For InP (zinc blende), we search for the strain along [111] under uniaxial stress that yields a volume per atom of 25.244 Å³, allowing a deviation of 0.030 Å³. Each trial is a calculation with PET-MAD-S 1.6+D3(BJ) in UPET. The calculations, however, can only be carried out at -2, -1, 0, +1 and +2 %, and at no other settings.

A first calculation at 0 % returns 25.359 Å³.

The result up to this point is too high. It is known that stretching a crystal usually gives it more volume, so the setting has to be shifted accordingly, and with -1 % the calculation gives 25.233 Å³.

With this result inside the tolerance, the search stops, having taken two runs in total.